## Going through boron-doped crystals that contain carbon to hit a chosen substitution energy

Out of 10 boron-doped crystals that contain carbon, which one has a substitution energy of 1.160 eV, within 0.100 eV? We calculate substitution energy one candidate at a time with PBE in GPAW 26.7.0. Earlier calculations give us the distance to the site's neighbours for each candidate, listed here:

| candidate | crystal structure | defect | mean distance to neighbours (Å) |
|---|---|---|---|
| SiC | P3m1 | B-doped, cell of 40 atoms | 1.9591 |
| Si5SnC6 | Cm | B-doped, cell of 24 atoms | 2.0018 |
| Si3SnC4 | P3m1 | B-doped, cell of 32 atoms | 2.0660 |
| Hf3TaC4 | R-3m | B-doped, cell of 32 atoms | 2.3390 |
| LiC | Immm | B-doped, −1.5% biaxial strain in the (100) plane, cell of 32 atoms | 1.3695 |
| Si2GeC | P3m1 | B-doped, cell of 36 atoms | 2.0830 |
| Si3Sn2C5 | P3m1 | B-doped, cell of 30 atoms | 2.0194 |
| Si4Ge3C | Pm | B-doped, cell of 32 atoms | 2.1261 |
| Si7C | P-43m | B-doped, cell of 32 atoms | 2.1007 |
| Si5GeSnC5 | R3 | B-doped, cell of 24 atoms | 1.6952 |

So to pick the next candidate, we lean on what earlier results show for boron-doped crystals that contain carbon: those with a larger distance to the site's neighbours mostly have a lower substitution energy.

First up is B-doped Si5GeSnC5: 1.342 eV. Too high. Next is B-doped SiC, whose distance to the site's neighbours is larger at 1.9591 Å, and it gives 1.975 eV. So B-doped SiC took us further from the target, even though distance to the site's neighbours said otherwise. Distance to the site's neighbours is only a rough guide, and the search continues. Since the result is above the target, we pick B-doped Si7C with its larger distance to the site's neighbours of 2.1007 Å. That gives -0.763 eV. From a straight line through the last two results, the target sits at about 2.0012 Å in distance to the site's neighbours. Nearest of the remaining candidates is B-doped Si5SnC6 (2.0018 Å), which gives 1.627 eV. The linear estimate from the last two results says distance to the site's neighbours should be about 2.0211 Å. We take B-doped Si3Sn2C5, with 2.0194 Å, the closest left, and get 1.216 eV. That matches the target of 1.160 eV within the tolerance, so this crystal is the one we wanted.